**Selection of a crystal by mean nearest-neighbour distance from crystals of three elements**

Which of 10 crystals of three elements has a mean nearest-neighbour distance of 2.1101 Å, within 0.0300 Å? The mean nearest-neighbour distance is calculated with PBEsol in the unnamed plane-wave code, one candidate at a time. Known beforehand for all candidates is the mean atomic mass, given here:

| candidate | structure | mean atomic mass (u) |
|---|---|---|
| SiGe2Pb | Ima2 | 95 |
| RuMoN | P4/nmm | 70 |
| FePdPt2 | P4/mmm | 138 |
| SiSn2N4 | P2_1/m | 46 |
| Ta2CuIr | I4/mmm | 154 |
| Zr3TiO8 | Pmmm | 37 |
| ZrTi2N3 | I4/mmm | 38 |
| LaY3O6 | Cm | 50 |
| ZrSi5Ge6 | C2 | 56 |
| Mo2Si3Ge | P4mm | 58 |

Previous results on crystals of three elements indicate that the mean nearest-neighbour distance is mostly larger when the mean atomic mass is higher. This trend directs the search.

The calculation for Mo2Si3Ge comes first and yields 2.5941 Å. The result exceeds the target. Next comes Zr3TiO8, whose mean atomic mass is lower at 37 u. Result: 2.1306 Å. The search ends with this crystal.